I used TASK in VASP 6.6.1 to find which of 12 crystals that contain arsenic reaches a minimum direct gap of 3.209 eV. The tolerance was 0.100 eV, and each run covered one candidate. The crystal structures had been relaxed beforehand with r2SCAN, a different method from the one used here.

The mean atomic mass is already known for each candidate. Here it is:

```
candidate,mean atomic mass (u)
AlAs (zinc blende),51
Na3AsS4 (I-42m),34
AlIn5As2P4 (P3m1),73
K3AsS4 (I-42m),40
Al3BAsP3 (Pmm2),32
GaB2SbAs2 (P3m1),60
MgSiAs2 (I-42d),51
GaIn2SbAs2 (I-4m2),95
In2BAsP2 (Cm),63
AlAs (P4_2/mnm),51
BAs (R-3m),43
BaMg2As2 (I4/mmm),67
```

Among crystals that contain arsenic, a higher mean atomic mass mostly goes with a smaller minimum direct gap. That is what earlier results show. It guided my choice here.

The search began with AlIn5As2P4. That gives 0.782 eV.

The result is below the target. I moved to a crystal with a lower mean atomic mass, Na3AsS4 with 34 u. It comes out at 3.357 eV.

Too high, so I picked K3AsS4, whose mean atomic mass is higher at 40 u. Its result is 3.260 eV.

So this is the crystal that meets 3.209 eV.